The mean nearest-neighbour distance of BaMnSb2 (I4/mmm) should come to 2.9925 Å, within 0.0030 Å. The pressure that achieves this is sought with PBEsol in Quantum ESPRESSO. The available settings are 0, 1, 2, 3 and 4 GPa, and nothing in between can be run.

At 0 GPa, the first result is 2.9989 Å.
Because pressure usually brings the atoms closer together, a value that is too high calls for a move toward 2 GPa. There the result is 2.9644 Å.
With the target bracketed by 0 GPa and 2 GPa, 1 GPa is tried next. Result: 2.9818 Å.
Between 0 GPa and 1 GPa, two neighbouring settings, the result passes 2.9925 Å. Neither is close enough. 0 GPa is nearest, with 2.9989 Å. By a straight line, the target would be reached at about 0.4 GPa.